**Biaxial strain in the (110) plane as a handle on the mean nearest-neighbour distance of Ge2SnPb (P-4m2)**

For Ge2SnPb (P-4m2), the task is to tune the biaxial strain in the (110) plane until the mean nearest-neighbour distance is 2.675 Å to within 0.001 Å. The calculations were done with PBEsol in GPAW. The calculations can only be done at -1.5, -1, -0.5 and 0 %. Any answer has to come from that set.

The first setting tried is -0.5 %, which gives 2.671 Å.

The value so far is too low. Since stretching a crystal usually moves its atoms apart, the next setting to try is 0 %, which gave 2.675 Å.

This one is inside the tolerance, which ends the search.